Which of 12 crystals of two elements has an effective hole mass of 0.357 mₑ (tolerance 0.070 mₑ)? Candidates are evaluated sequentially with r2SCAN+rVV10 in VASP. For each candidate, the minimum direct gap is available from earlier calculations and is given in the table below.

```json
[
  {"candidate": "Nb2O5", "structure": "Cm", "minimum direct gap (eV)": 3.1},
  {"candidate": "ZrS2", "structure": "P6_3mc", "minimum direct gap (eV)": 1.8},
  {"candidate": "AlN", "structure": "wurtzite", "minimum direct gap (eV)": 4.9},
  {"candidate": "CaS", "structure": "rock salt", "minimum direct gap (eV)": 3.6},
  {"candidate": "Si3Ge", "structure": "P-4m2", "minimum direct gap (eV)": 0.8},
  {"candidate": "SiSe2", "structure": "CdI2 type", "minimum direct gap (eV)": 1.4},
  {"candidate": "MoSe2", "structure": "R3m", "minimum direct gap (eV)": 1.6},
  {"candidate": "CdSe", "structure": "zinc blende", "minimum direct gap (eV)": 1.0},
  {"candidate": "Ta2O5", "structure": "Cm", "minimum direct gap (eV)": 3.6},
  {"candidate": "MgTe", "structure": "zinc blende", "minimum direct gap (eV)": 3.1},
  {"candidate": "GeH", "structure": "P-3m1", "minimum direct gap (eV)": 1.3},
  {"candidate": "CS2", "structure": "Pa-3", "minimum direct gap (eV)": 3.5}
]
```

Among crystals of two elements, previous calculations indicate that those with a larger minimum direct gap mostly have a larger effective hole mass, which is used to select the next candidate.

1. The first candidate, CS2, gives an effective hole mass of 1.589 mₑ.
2. Since the result is too high, the next candidate has a smaller minimum direct gap. GeH, with 1.3 eV, gives 0.134 mₑ.
3. Assuming a straight line through the last two results, the target lies at a minimum direct gap of about 1.6 eV. MoSe2 (1.6 eV) is closest and yields 0.910 mₑ.
4. Linear estimate: minimum direct gap of about 1.4 eV. Among the remaining candidates, SiSe2 (1.4 eV) is nearest and yields 0.367 mₑ.

This crystal is therefore identified as the one sought, and no further candidates are examined.